Objective: find the biaxial strain in the (110) plane at which the strain normal to the plane of Ir (fcc) reaches -0.779 % within 0.200 %. Each run is an r2SCAN calculation in GPAW. Runs are available only at the following settings: -3, -1.5, +1.5 and +3 %.

The first run is made at -3 % and gives 2.028 %. As a crystal that is stretched in a plane usually gets thinner across it, a value that is too high indicates on which side to continue. The next run uses -1.5 % and yields 0.919 %. From a linear estimate the target lies at about +0.8 %. At +1.5 %, the nearest available setting, the value is -0.784 %. The search is terminated: the tolerance is satisfied after three runs.